Finding the biaxial strain in the (0001) plane that gives Mg2TiGeO6 (R3) a target volume per atom

This workflow looks for the biaxial strain in the (0001) plane that brings the volume per atom of Mg2TiGeO6 (R3) to 10.439 Å³, with a tolerance of 0.010 Å³. The calculations use PBE in VASP. The set of settings for which runs can be carried out is fixed to -0.5, 0, +0.5 and +1 %.

At 0 %, the first calculation gives 10.300 Å³. Because stretching a crystal usually gives it more volume, and the value so far is too low, the workflow moves to +0.5 %. This run gives 10.371 Å³. From the last two runs, a linear estimate puts the target at about +0.98 %. The run is made at +1 %, the nearest available setting, and gives 10.443 Å³. With this result inside the tolerance, the workflow stops, having used three runs in total.